# Pressure as a means of fixing the lattice parameter a of Na2Li2TeSe3 (P3m1)

Aim: to find the pressure at which the lattice parameter a of Na2Li2TeSe3 (P3m1) reaches 4.53 Å, within 0.01 Å. Method: PBE calculations in VASP. The protocol allows calculations at 0, 0.5, 1 and 1.5 GPa and at no intermediate or further settings.

At 0 GPa the first result is 4.56 Å. The current result is too high. It is known that pressure usually shortens the lattice parameters, so the search moves to 0.5 GPa, where the value is 4.53 Å. With 4.53 Å, the run at 0.5 GPa satisfies the target, so the search stops here after two runs.